## Which strain along [001] under uniaxial stress brings FeNi (P4/mmm) to the set density

Target: a density of 8.848 g/cm³ for FeNi (P4/mmm), within 0.005 g/cm³, to be reached by adjusting the strain along [001] under uniaxial stress. Runs use PBEsol in VASP. Calculations are available at -2.4, -1.2, 0, +1.2 and +2.4 % and at no other settings.

A first calculation at +2.4 % yields 8.773 g/cm³. Stretching a crystal usually lowers its density. With the current value too low, that points to +1.2 %, which gives 8.800 g/cm³. The last two runs give a linear estimate of about −0.9 %. Nearest available: −1.2 %, with 8.850 g/cm³. The search ends with this run, as the result lies within the tolerance.